Here I looked for the pressure that gives Sn2AsBr (Amm2) a lattice parameter a of 4.276 Å, allowing a deviation of 0.004 Å. All runs used rVV10 in the unnamed code. Since the calculations can only be done at 0, 0.5, 1, 1.5 and 2 GPa, the question really comes down to which of these settings gets closest.

At 0 GPa, the starting point, the result is 4.331 Å. The current result is too high, and pressure usually shortens the lattice parameters. Putting those two together, the next setting to try was 0.5 GPa. It gave 4.312 Å. From the last two runs, a linear estimate gives about 1.45 GPa. Taking the nearest available setting, 1.5 GPa, the result is 4.276 Å. This is close enough to the target of 4.276 Å, and the search ends after three runs.